Here is the search for a maximum zone-centre phonon frequency without LO shift of 221 cm⁻¹, within 5 cm⁻¹, among 12 crystals of space group I4/mmm that contain palladium. Each candidate was calculated in turn with r2SCAN in the unnamed code. Here are the known values of the mean atomic mass for all the candidates.

| candidate | mean atomic mass (u) |
|---|---|
| Fe2PdPt5 | 149.19 |
| Cu3Pd | 74.26 |
| CuPd2 | 92.13 |
| InCuPd2 | 97.80 |
| Ti2Pd | 67.38 |
| PdPt3 | 172.91 |
| Ag3Pd | 107.51 |
| Pd3Mo | 103.80 |
| Pd2Pt | 135.97 |
| Au3Pd | 174.33 |
| Hf2Pd | 154.47 |
| MnCo5Pd2 | 70.31 |

For crystals of space group I4/mmm that contain palladium, previous results suggest that the mean atomic mass and the maximum zone-centre phonon frequency without LO shift mostly move in opposite directions. Candidates with a higher mean atomic mass should therefore have a lower maximum zone-centre phonon frequency without LO shift, and I chose on that basis.

The first candidate was Pd2Pt, and its maximum zone-centre phonon frequency without LO shift came out as 195 cm⁻¹.

That is too low, so the next candidate needed a lower mean atomic mass: Ag3Pd, with 107.51 u. It gave 181 cm⁻¹.

The result for Ag3Pd moved away from the target, against the rule of thumb, so the mean atomic mass is clearly not all that counts. Since the result was too low, I moved to a crystal with a lower mean atomic mass, Cu3Pd (74.26 u), and got 244 cm⁻¹.

A straight line through the last two results puts the target at a mean atomic mass of about 86.40 u. Of the candidates left, CuPd2 comes nearest (92.13 u), and it gave 220 cm⁻¹.

This one fits, and the search ended after four runs.